A target band gap among crystals that contain selenium

The aim here is to find, among 10 crystals that contain selenium, one with a band gap of 2.2 eV to within 0.1 eV. Each candidate is calculated in turn using r2SCAN+D4 in the unnamed code. Each candidate's mean atomic mass is known in advance, as the following table shows.

```
candidate      structure  mean atomic mass (u)
Sb2TeSeS             R3m                    96
InAgSe2            I-42d                    95
Zn2Cd2SeS3           R3m                    66
Ba4Cu2Se3O3           Cm                    80
ZnBe3TeSe2S           Cm                    51
Ga2AgAsSe2         I-4m2                    80
In2Se2S             Imm2                    84
Mg5CdSe6            P3m1                    59
Al2GaTl3TeSe5         Cm                   105
Mg6SeS5            P-62m                    32
```

Looking at earlier results for crystals that contain selenium, a higher mean atomic mass usually comes with a smaller band gap. The search makes use of this. Starting with Ba4Cu2Se3O3, the calculation gives 0.4 eV. That is too low, so we turn to a crystal with a lower mean atomic mass: ZnBe3TeSe2S, whose mean atomic mass is 51 u. It gives 2.2 eV. So this crystal is the one sought, found in two runs.